Sought is the one among 12 crystals of space group P4/nmm whose elastic constant C44 equals 31.36 GPa within 3.00 GPa. Each candidate is calculated in turn with r2SCAN using the unnamed code.

The table below lists the volume per atom of each candidate, taken from earlier calculations.

| candidate | volume per atom (Å³) |
|---|---|
| MoO3 | 14.21 |
| NbPO5 | 12.14 |
| LaRuC | 19.71 |
| TaPd | 16.39 |
| NaZnGe | 20.11 |
| CaClF | 17.13 |
| BaGa2 | 28.11 |
| MoSiAs | 15.37 |
| CsMgBi | 38.69 |
| TaSN | 12.81 |
| LaAuSb2 | 26.48 |
| RuSiGe | 15.14 |

Since earlier results for crystals of space group P4/nmm show a lower elastic constant C44 mostly where the volume per atom is larger, the candidates are chosen with this in mind.

Starting with NaZnGe, the calculation gives 24.11 GPa.

Since the result is too low, the next candidate has a smaller volume per atom. LaRuC, with 19.71 Å³, gives 11.63 GPa.

Against the rule of thumb, LaRuC moved the result away from the target. Clearly the volume per atom is not the only factor, and the search goes on. For RuSiGe, chosen for its smaller volume per atom of 15.14 Å³ after a result that was too low, the calculation gives 73.15 GPa.

Linear estimate from the last two results: a volume per atom of about 18.24 Å³. Nearest among those left is CaClF with 17.13 Å³. Its result is 33.28 GPa.

This is the crystal that was looked for, and the search ends here.